Among 12 films with (100) faces, we looked for an ionisation energy of 7.293 eV to within 0.100 eV, calculating one candidate at a time with HSE06 in VASP. Before these calculations, all structures had already been relaxed with r2SCAN. From earlier calculations we had the following values of band gap for the candidates.

| candidate | crystal structure | film | band gap (eV) |
|---|---|---|---|
| PbO2(100) | rutile | 5.0 Å | 1.872 |
| GaTlSe2(100) | I4/mcm | 4.0 Å | 1.462 |
| YSc4N5(100) | I4/m | 10.8 Å | 1.324 |
| ScIn2N3(100) | Cmc2_1 | 16.0 Å | 2.210 |
| ThSO(100) | P4/nmm | 3.9 Å | 4.453 |
| GaIn3Te2Se2(100) | C2 | 4.1 Å | 2.078 |
| SrCaTi2O6(100) | I-42m | 10.8 Å | 4.029 |
| SnPbTeSe(100) | P4/nmm | 6.6 Å | 0.692 |
| SnPb2Se3(100) | I4/mmm | 8.6 Å | 1.361 |
| TlS(100) | I4/mcm | 3.8 Å | 1.905 |
| Al4GaSb5(100) | Imm2 | 8.7 Å | 1.359 |
| Sc2O3(100) | C2/m | 16.9 Å | 5.529 |

The choice followed earlier results for films with (100) faces, in which a larger band gap was mostly accompanied by a higher ionisation energy.

We started with Al4GaSb5(100), which gave 5.238 eV.

Since the result was too low, we chose SrCaTi2O6(100), with a larger band gap (4.029 eV). Its result was 7.233 eV.

This was the crystal we were looking for, so the search ended after two runs.